The mean nearest-neighbour distance of 9 crystals that contain oxygen is calculated one candidate after another with r2SCAN+rVV10 in the unnamed plane-wave code, until one is within 0.01 Å of 1.81 Å.

The following table gives the known mean atomic mass of every candidate.

\begin{tabular}{lr}
\hline
candidate & mean atomic mass (u) \\
\hline
CaTi2PbO6 (P4mm) & 44 \\
NbNiO4 (P2/c) & 36 \\
HfTiSn2O6 (Pmm2) & 56 \\
Ba2TaAlO6 (Fm-3m) & 58 \\
MgSn5O6 (Pmm2) & 59 \\
K3NaTe2O8 (P-3m1) & 37 \\
Y2O3 (P-3m1) & 45 \\
SiGeSn2O8 (P2) & 39 \\
MgSiO3 (R3c) & 20 \\
\hline
\end{tabular}

The choice was guided by earlier results for crystals that contain oxygen, in which a higher mean atomic mass mostly comes with a larger mean nearest-neighbour distance.

The first candidate is SiGeSn2O8, with a mean nearest-neighbour distance of 1.84 Å. Too high a value calls for a lower mean atomic mass. The next candidate, K3NaTe2O8 with 37 u, gives 2.03 Å. The rule of thumb fails for K3NaTe2O8, whose result is further from the target. So the mean atomic mass is not the only relevant quantity. Since the value is too high, the next candidate should have a lower mean atomic mass. MgSiO3 (20 u) is chosen and gives 1.80 Å. With this result the search is complete: this crystal is the one required.